# The shear strain between [110] and [001] at which InP (zinc blende) reaches the wanted mean nearest-neighbour distance

We looked for the shear strain between [110] and [001] that brings the mean nearest-neighbour distance of InP (zinc blende) to 2.538 Å, with a tolerance of 0.001 Å, using PET-OMAD-S in UPET. Our choice was restricted to the settings we could actually run, which were 0, +1.2, +2.4 and +3.6 %.

We started at 0 % and got 2.546 Å. The value from the first run, at the extreme setting, was too high. With only one direction left to go, we moved on to +1.2 %. This run gave 2.542 Å.

The linear estimate from the last two runs is about +2.4 %. We used +2.4 %, the nearest available setting, which gives 2.537 Å. That is within the tolerance, so the search stops here.